For SiO2 (Fd-3m), the strain along [001] under uniaxial stress is sought at which the volume per atom comes to 16.264 Å³, within 0.006 Å³. Each run is a calculation with non-SCC DFTB in DFTB+ 25.1. The set of settings at which calculations were possible is limited to 0, +1.2, +2.4 and +3.6 %.

A first run is made at +2.4 %, giving 16.281 Å³. At this stage the result is too high. It is known that stretching a crystal usually gives it more volume, and the search therefore moves to 0 %. This setting gives 16.216 Å³. The target falls between the values found at 0 % and +2.4 %. An intermediate setting, +1.2 %, is chosen next and gives 16.249 Å³. No available setting meets the target. The target of 16.264 Å³ lies between the results for the neighbouring settings +1.2 % and +2.4 %, yet neither result falls within the tolerance. The closer of the two is +1.2 %, with 16.249 Å³. Linear interpolation between them reaches the target at approximately +1.8 %.